Task: among 11 crystals of space group R3m, find one with a maximum zone-centre phonon frequency without LO shift of 346 cm⁻¹ ± 7 cm⁻¹. Each candidate is calculated separately with PET-OMAD-S in UPET. Already available for every candidate is its mean atomic mass:

```
candidate   mean atomic mass (u)
GaHgSbTe                     130
In7SbAs5P                     95
ZrHfTi2N4                     53
ZrHf3Mo8                     116
Al7SbAs6                      54
Cd5Se4S                       91
CdPb3Se3S                    125
ZnInPS                        61
Cd2TeS                        96
Zn3Pb2SeS4                    82
Al2SbAs                       63
```

Guide for the choice: in earlier results for crystals of space group R3m, the maximum zone-centre phonon frequency without LO shift was mostly lower where the mean atomic mass was higher.

1. In7SbAs5P comes first and gives 308 cm⁻¹.
2. Since that is too low, Zn3Pb2SeS4, with a lower mean atomic mass of 82 u, is next. Result: 321 cm⁻¹.
3. A straight line through the last two results gives a target mean atomic mass of about 57 u. Al7SbAs6, at 54 u, is the closest one left and yields 375 cm⁻¹.
4. From the last two results, a linear estimate puts the target near a mean atomic mass of 69 u. The next candidate is therefore Al2SbAs, with 63 u. It gives 350 cm⁻¹.

The crystal fits the target 346 cm⁻¹. The search is finished.